# Debye temperature among crystals that contain yttrium

For 15 crystals that contain yttrium, the Debye temperature is calculated successively with PBEsol in GPAW until one is found with a value of 387.5 K, within 20.0 K.

For all candidates, the mean atomic mass is available beforehand and appears in the table that follows.

| candidate | mean atomic mass (u) |
|---|---|
| YSn3 (Cu3Au type) | 111.26 |
| YPdBi (half-Heusler) | 134.77 |
| YPt3 (Cu3Au type) | 168.54 |
| LiYTe2 (R-3m) | 87.76 |
| Lu2YScO6 (R3) | 57.98 |
| YInSi2O7 (C2) | 33.81 |
| YB2C2 (P4/mbm) | 26.91 |
| Y3ScCu4 (Im-3m) | 70.73 |
| YAlO3 (cubic perovskite) | 32.78 |
| YSc3Cu4 (Im-3m) | 59.74 |
| K2Y2S3O (Pm) | 46.02 |
| YNi3 (Cu3Au type) | 66.25 |
| LiYS2 (R-3m) | 39.99 |
| NaYS2 (R-3m) | 44.00 |
| YPd3 (Cu3Au type) | 102.04 |

Prior results for crystals that contain yttrium suggest that the Debye temperature is mostly lower where the mean atomic mass is higher, and the search makes use of this relation.

For YB2C2, the first candidate, the Debye temperature is found to be 837.1 K. Since the value exceeds the target, the search turns to a crystal with a higher mean atomic mass, namely YPdBi (134.77 u). The result is 247.1 K. According to a straight line through the two most recent results, the target corresponds to a mean atomic mass of about 109.10 u. The candidate closest to this value is YSn3, with 111.26 u, and it produces 195.8 K. The calculation for YSn3 departs from the target rather than approaching it. This indicates that other factors besides the mean atomic mass play a part. The search goes on. Since the value falls short of the target, the search turns to a crystal with a lower mean atomic mass, namely Y3ScCu4 (70.73 u). The result is 307.1 K. A linear estimate from the last two results puts the target near a mean atomic mass of 41.45 u. Of the candidates still available, LiYS2, at 39.99 u, is closest, and its calculation yields 384.8 K. Accordingly, this is the crystal sought, and no further candidates need to be examined.